**Search for a given minimum direct gap among crystals that contain indium**

The search looked for a minimum direct gap of 0.6 eV, within 0.1 eV, among 9 crystals that contain indium. Each candidate was calculated in turn in the unnamed code at the r2SCAN level.

Values of mean nearest-neighbour distance from earlier calculations were available for all candidates and are given below.

| candidate | structure | mean nearest-neighbour distance (Å) |
|---|---|---|
| La2ScInO6 | C2/m | 2.1471 |
| ScAlIn2O6 | C2/m | 1.9586 |
| ScIn3C3 | P6_3/mmc | 2.2768 |
| AlIn6Sb7 | R3 | 2.7775 |
| In3AsP2 | I-4m2 | 2.5773 |
| GaIn3P4 | P3m1 | 2.4812 |
| La2ScInO6 | P2_1/c | 2.1739 |
| AlIn3P4 | P-43m | 2.4524 |
| AlIn2As3 | Imm2 | 2.5181 |

Among crystals that contain indium, a larger mean nearest-neighbour distance had mostly gone with a smaller minimum direct gap in earlier results. The choice was guided by this.

AlIn3P4 was calculated first. Its minimum direct gap was 1.7 eV. To bring the value down, In3AsP2 was calculated next, its mean nearest-neighbour distance being 2.5773 Å and thus larger. The result was 0.7 eV. This crystal matched the target of 0.6 eV, and the search was ended after two runs.